I want the biaxial strain in the (001) plane that brings the volume per atom of ZrHfSn2S8 (Pm) to 22.9 Å³, within 0.1 Å³, and I find it through PBE+D3(BJ) calculations in the unnamed plane-wave code. The available settings are -2, -1, 0, +1 and +2 %. I cannot run the calculation at any other value.

The first run, at −1 %, gives 22.1 Å³. The value so far is too low. Since stretching a crystal usually gives it more volume, I moved to 0 %, which gave 22.3 Å³.

A linear estimate from the last two runs puts the target near +3.0 %, so I run at +2 %, the closest setting available. It gives 22.9 Å³. That is within the tolerance, so the search stops here.